We searched 9 crystals that contain cerium for one with a density of states near the Fermi level of 1.15 states/eV per atom, within 0.06 states/eV per atom, calculating the density of states near the Fermi level of each candidate in turn with PBEsol in the unnamed plane-wave code. The table below gives the mean nearest-neighbour distance for each candidate, taken from calculations made earlier.

```
candidate   structure  mean nearest-neighbour distance (Å)
CeMgPd          P-62m                               2.8547
CeAl4          I4/mmm                               2.6887
CeRu2Si2       I4/mmm                               2.5298
Li2CeYSe4        C2/m                               2.7807
RbCeSeO          Pmm2                               2.5448
CeCdPd          P-62m                               2.8677
CeIr5          P6/mmm                               2.6900
CeHgPd          P-62m                               2.8817
Ca3Ce3CdPb       R-3m                               3.3672
```

Previous results for crystals that contain cerium pointed to a higher density of states near the Fermi level in those with a larger mean nearest-neighbour distance, and this served as the guide for the search. CeIr5 was taken first, and its density of states near the Fermi level came out at 1.23 states/eV per atom. That was too high, so a crystal with a smaller mean nearest-neighbour distance came next: CeAl4, whose mean nearest-neighbour distance was 2.6887 Å. It gave 1.48 states/eV per atom. With CeAl4, the result moved away from the target although the rule of thumb suggested otherwise, so the mean nearest-neighbour distance was not the only factor at work. The search continued. With the result too high, we chose RbCeSeO, whose mean nearest-neighbour distance of 2.5448 Å was smaller. Its calculation gave 1.50 states/eV per atom. Against expectation from the rule of thumb, the value for RbCeSeO moved away from the target, so other factors besides mean nearest-neighbour distance played a part. The search was continued. Because the last result was too high, CeRu2Si2, with a smaller mean nearest-neighbour distance of 2.5298 Å, was calculated next and gave 1.13 states/eV per atom. That result matched 1.15 states/eV per atom within the tolerance, so the search stopped after four runs.